**Selecting from crystals of space group P-3m1 a crystal with a wanted mean nearest-neighbour distance**

Exercise: which of 10 crystals of space group P-3m1 has a mean nearest-neighbour distance of 2.7352 Å, within 0.0300 Å? The mean nearest-neighbour distance is calculated with vdW-DF-C09 in SIESTA, one candidate at a time. The mean atomic mass of each candidate is already known:

\begin{tabular}{lr}
\hline
candidate & mean atomic mass (u) \\
\hline
AlWN2 & 59.7 \\
Al3Pt2 & 94.2 \\
Y2GaInO6 & 45.8 \\
Ga2Se3 & 75.3 \\
CaAl2Si2 & 30.0 \\
BiSe & 144.0 \\
NiCu2PdSn4 & 95.9 \\
NiRuBi2 & 144.4 \\
Pb3Te2Se & 159.3 \\
LaAl2Ge2 & 67.6 \\
\hline
\end{tabular}

Earlier results for crystals of space group P-3m1 show mean atomic mass and mean nearest-neighbour distance mostly rising together: a higher mean atomic mass, a larger mean nearest-neighbour distance. The next candidate is chosen accordingly.

1. Calculating Pb3Te2Se first yields a mean nearest-neighbour distance of 3.1644 Å.
2. Since the value is too high, Al3Pt2 follows, its mean atomic mass being lower at 94.2 u. It yields 2.5321 Å.
3. The result is below the target, so we move to a higher mean atomic mass and take NiRuBi2, at 144.4 u. Result: 2.7282 Å.

This is the crystal sought, found after three runs.